Which strain along the line at right angles to a shortest lattice vector under uniaxial stress gives Ga3TeS2 (single layer) the minimum direct gap we want

Using PBE in SIESTA 5.4.2, we look for the strain along the line at right angles to a shortest lattice vector under uniaxial stress at which Ga3TeS2 (single layer) reaches a minimum direct gap of 1.76 eV, allowing 0.01 eV either way. Runs can only be done at the following settings: 0, +0.75, +1.5 and +3 %.

At +0.75 %, the first calculation gives 1.72 eV. That falls short of the target. To see which way to go we need a second run, at 0 %, and it gives 1.78 eV. The search ends without a match. The target of 1.76 eV lies between the results for 0 % and +0.75 %, which are neighbouring settings, but neither result is within the tolerance. The closest is 0 % with 1.78 eV. A straight line between the two results would reach the target at about +0.25 %.